## Tuning the volume per atom of Al2PN (P-4m2) through the biaxial strain in the (110) plane

We searched for the biaxial strain in the (110) plane that gave Al2PN (P-4m2) a volume per atom of 14.846 Å³, within 0.030 Å³. The calculations used PET-OMAD-S in UPET. We could run the calculations at 0, +0.8, +1.6 and +2.4 % and at no other settings.

A first run at +1.6 % came out at 15.035 Å³. We had a value that was too high. The physics was clear: stretching a crystal usually gives it more volume. So 0 % came next. Its result was 14.775 Å³.

The linear estimate from the last two runs was about +0.44 %. The nearest setting we could use was +0.8 %. There the value was 14.902 Å³. No setting met the tolerance. The target of 14.846 Å³ lay between the results of two neighbouring settings, 0 % and +0.8 %. Of the two, +0.8 % came closer, with 14.902 Å³. Joining the two results by a straight line gave about +0.45 % for the target.